Which of these 12 crystals that contain gallium has a mean nearest-neighbour distance of 2.4694 Å, within 0.0300 Å? We'll check them one by one, using r2SCAN in the unnamed code.

We don't have to calculate the mean atomic mass. It's already known for every candidate:

\begin{tabular}{lr}
\hline
candidate & mean atomic mass (u) \\
\hline
YSc8AlGa2N12 (C2/m) & 32.63 \\
Ga4AsP3 (P3m1) & 55.84 \\
AlGaInSb3 (P6\_3mc) & 96.13 \\
YAl2Ga3N6 (P3m1) & 36.34 \\
Ga2AsP (Pmn2\_1) & 61.34 \\
Mn2GaAgTe4 (I-42m) & 99.73 \\
CaGaC (P4/nmm) & 40.60 \\
AlGa2P3 (I-4m2) & 43.23 \\
Zn4GaNi5 (P4/m) & 62.47 \\
Sc4Ga3N7 (C2/m) & 34.79 \\
GaInCu2Se4 (I-4) & 78.44 \\
AlGa6InN8 (Pm) & 42.01 \\
\hline
\end{tabular}

We look at earlier results for crystals that contain gallium. Those with a higher mean atomic mass mostly show a larger mean nearest-neighbour distance. So we choose with that in mind. We start with YAl2Ga3N6. Its mean nearest-neighbour distance comes out at 1.9466 Å. That's below the target. We go for a higher mean atomic mass: GaInCu2Se4, with 78.44 u. Result: 2.4407 Å. That matches 2.4694 Å. This is the one. It took two runs.